This record addresses the following question: which of 13 crystals of four elements has a mean nearest-neighbour distance of 2.0558 Å, within 0.0400 Å? The mean nearest-neighbour distance is calculated for one candidate at a time with PET-MAD-S 1.6 in UPET.

For every candidate, the mean atomic mass is available in advance, as shown here.

| candidate | structure | mean atomic mass (u) |
|---|---|---|
| TiWCN | R3m | 64 |
| ZrHfSiN | R3m | 78 |
| Ca3Ag3BiP2 | P-6 | 79 |
| ZnSn4Te4Se | I4mm | 113 |
| AlInB2P4 | Amm2 | 36 |
| BaBPF10 | P-62m | 28 |
| B5SbAsP3 | R3m | 34 |
| Ru2MoCN2 | P3m1 | 56 |
| CaLi2SiO4 | I-42m | 18 |
| AlB4As2P3 | R3m | 31 |
| BaNaGa3P4 | P-43m | 55 |
| Zn3AlInO6 | R3m | 39 |
| LiInPtSn | F-43m | 109 |

The search draws on a tendency seen in earlier results for crystals of four elements, where those with a higher mean atomic mass mostly also have a larger mean nearest-neighbour distance.

For ZrHfSiN, the first crystal calculated, the mean nearest-neighbour distance is 2.3823 Å. To bring the result down, a crystal with a lower mean atomic mass is chosen, namely BaNaGa3P4 at 55 u, and it yields 2.5558 Å. Contrary to the tendency assumed, BaNaGa3P4 gives a result further from the target. Other factors besides the mean atomic mass evidently play a part. As the result exceeds the target, the next candidate should have a lower mean atomic mass. CaLi2SiO4, with 18 u, yields 1.8097 Å. The straight line through the two most recent results reaches the target at a mean atomic mass of about 30 u. AlB4As2P3, whose mean atomic mass of 31 u is nearest, yields 2.0343 Å. The search is complete: AlB4As2P3 reaches 2.0343 Å, within the tolerance.